Which of 8 crystals of space group P-43m that contain arsenic has a shear modulus of 20 GPa, within 1 GPa? The shear modulus is calculated for one candidate at a time, with SevenNet-0 in SevenNet. The table lists the formation energy of each candidate, taken from earlier calculations.

| candidate | formation energy (eV/atom) |
|---|---|
| GaIn3As4 | -0.2508 |
| Ga3InAs4 | -0.3066 |
| In4BiAs3 | -0.1427 |
| Y4ZnAs4O | -1.5002 |
| Al4AsP3 | -0.6111 |
| Al4Sb3As | -0.2501 |
| In4Bi3As | -0.0236 |
| Al4SbAs3 | -0.4052 |

Among crystals of space group P-43m that contain arsenic, a higher formation energy mostly goes with a lower shear modulus, according to earlier results. The search uses this to choose the next candidate.

The first candidate is Ga3InAs4, and its shear modulus comes out as 23 GPa. Too high. A higher formation energy should help, so In4BiAs3 (-0.1427 eV/atom) comes next and yields 13 GPa. A linear estimate from the last two results places the target near a formation energy of -0.2574 eV/atom. The closest remaining candidate is GaIn3As4 (-0.2508 eV/atom), which yields 20 GPa. The result is close enough to 20 GPa, so this crystal is the one the search was looking for.